For Sb2Te2S (R3m) we are looking for the share of Te replaced by As that gives a lattice parameter a of 4.1448 Å, with a tolerance of 0.0040 Å. The calculations use PBE+D3(BJ) in VASP. The settings we can run are 0, 7.14, 12.5 and 25 %, and those are the only ones available to us.

A first run at 7.14 % gives 4.1106 Å. The value is below the target, and one point doesn't show us the direction. A second run at 0 % gives 4.1441 Å. This is close enough to 4.1448 Å, and we can stop after two runs.